The question addressed is at which biaxial strain in the (0001) plane the volume per atom of WSe2 (P6_3/mmc) comes to 20.75 Å³, within 0.02 Å³. It is answered with MACE-MPA-0+D3(BJ) calculations in MACE 0.3.16. Runs are restricted to -0.5, 0, +0.5 and +1 %.

The initial calculation is performed at 0 % and yields 20.60 Å³. The value obtained so far is too low. Since stretching a crystal usually gives it more volume, +1 % was run next, and 20.93 Å³ was obtained. The last two runs, joined by a straight line, point to about +0.45 %. The nearest setting that can be used is +0.5 %, where 20.76 Å³ is found. The result is close enough to 20.75 Å³, so the search is ended. In total, three runs were made.